**Screening crystals of the NiAs type by Fermi velocity**

Which of 12 crystals of the NiAs type has a Fermi velocity of 2.482 ×10⁵ m/s, within 0.200 ×10⁵ m/s? The Fermi velocity is calculated with rSCAN in VASP 6.6.1 for one candidate at a time. The candidates and their known mean atomic masses are as follows.

| candidate | mean atomic mass (u) |
|---|---|
| NiSb | 90.2 |
| NiSe | 68.8 |
| SiGe | 50.4 |
| PdTe | 117.0 |
| GaAs | 72.3 |
| WN | 98.9 |
| CrN | 33.0 |
| NiTe | 93.1 |
| VN | 32.5 |
| NbN | 53.5 |
| ZrN | 52.6 |
| ZrC | 51.6 |

Previous results for crystals of the NiAs type show mean atomic mass and Fermi velocity rising mostly together, those with a higher mean atomic mass having a higher Fermi velocity. This guides the selection. First, SiGe is calculated. Its Fermi velocity comes out as 11.582 ×10⁵ m/s. To bring the value down, a crystal with a lower mean atomic mass is needed. VN, with 32.5 u, gives 2.442 ×10⁵ m/s. It is thus the crystal that was looked for.